Ni3Si (Cu3Au type): locating the strain along [111] under uniaxial stress that yields a chosen c-axis product of resistivity and mean free path

This entry records a search for the strain along [111] under uniaxial stress at which Ni3Si (Cu3Au type) has a c-axis product of resistivity and mean free path of 23.91 ×10⁻¹⁶ Ω m², to within 0.08 ×10⁻¹⁶ Ω m². All runs use PBEsol in Quantum ESPRESSO. The accessible settings are limited to -1.6, -0.8, +0.8 and +1.6 %, and the answer is therefore confined to these values.

The initial run at +1.6 % returned 25.82 ×10⁻¹⁶ Ω m². Because the first run was made at the extreme setting and its result was too high, the search can proceed in one direction only. The run at -0.8 % followed and gave 23.88 ×10⁻¹⁶ Ω m². The target is thus met within the tolerance, and the search concludes.